Matching a required shear modulus within crystals of space group I422

The search covers 9 crystals of space group I422. Target: a shear modulus of 56.8 GPa, tolerance 2.0 GPa. Each candidate is calculated separately with MACE-MPA-0 in MACE. Known formation energies of the candidates, from earlier calculations, are as follows.

```json
[
  {"candidate": "LiIn4Cu", "formation energy (eV/atom)": -0.073},
  {"candidate": "ZnAl4Ni", "formation energy (eV/atom)": -0.217},
  {"candidate": "Al4CuAg", "formation energy (eV/atom)": -0.024},
  {"candidate": "Zr4CoAg", "formation energy (eV/atom)": -0.059},
  {"candidate": "AuRhBi4", "formation energy (eV/atom)": -0.035},
  {"candidate": "Al4CuIr", "formation energy (eV/atom)": -0.468},
  {"candidate": "Na4MgAu", "formation energy (eV/atom)": -0.134},
  {"candidate": "In4NiCu", "formation energy (eV/atom)": -0.064},
  {"candidate": "Al4CuRu", "formation energy (eV/atom)": -0.390}
]
```

Within crystals of space group I422, earlier results link a higher formation energy to a lower shear modulus in most cases. The selection relies on this.

The first candidate is Al4CuAg, with a shear modulus of 25.5 GPa. Since the value falls short of the target, Al4CuRu is chosen next for its lower formation energy of -0.390 eV/atom. Result: 50.0 GPa. The result is below the target, so the next candidate has a lower formation energy: Al4CuIr, at -0.468 eV/atom. It gives 55.5 GPa. This is the crystal sought, and the search ends.